## The hunt through crystals that contain gallium for a given shear modulus

The goal is a crystal with a shear modulus of 32 GPa, within 4 GPa, from a pool of 17 crystals that contain gallium. Calculations with PET-MAD-S 1.6, run in UPET, check the candidates one by one. Earlier calculations give the volume per atom of each candidate, as listed below.

```
candidate          volume per atom (Å³)
Ga3In2As4N (R3m)                 22.292
YGaN2 (R-3m)                     11.928
Y4AlGa3N8 (P-4)                  13.991
GaAuAsP (R3m)                    21.974
Ga4In3As7 (R3m)                  25.246
TiGaAgRu (I-4m2)                 15.062
Ga3In5N8 (Cmm2)                  13.893
Ga2TeS2 (I4_1md)                 25.871
Al2Ga2InP5 (Imm2)                21.373
AlGaMo6 (Pm-3)                   15.150
Ga5SbAs2P2 (Cm)                  22.798
Sc4GaInN6 (C2/m)                 11.261
AlGa2Sb2N (I-4m2)                22.103
Al2GaInN4 (Pm)                   11.855
GaCu6Sn (Pmm2)                   13.079
AlGa4InAs6 (P3m1)                23.776
YGa2InN4 (P3m1)                  14.080
```

A pattern from earlier results for crystals that contain gallium helps here: those whose volume per atom is larger mostly have a shear modulus that is lower. The first candidate is GaCu6Sn, with a shear modulus of 47 GPa. The result is too high. Aiming lower, we pick a candidate with a larger volume per atom, namely AlGaMo6 with 15.150 Å³, and obtain 119 GPa. Against the rule of thumb, AlGaMo6 takes us further from the target. The volume per atom is evidently not the only thing that counts, and the search continues. Since the result is too high, the search turns to Ga2TeS2, whose volume per atom is larger at 25.871 Å³. Its result is 23 GPa. The last two results, taken along a straight line, suggest a volume per atom of about 24.866 Å³. Among the remaining candidates, Ga4In3As7 with 25.246 Å³ lies closest. Its result is 32 GPa. This time the value, 32 GPa for Ga4In3As7, lies within tolerance, so the search stops after four runs.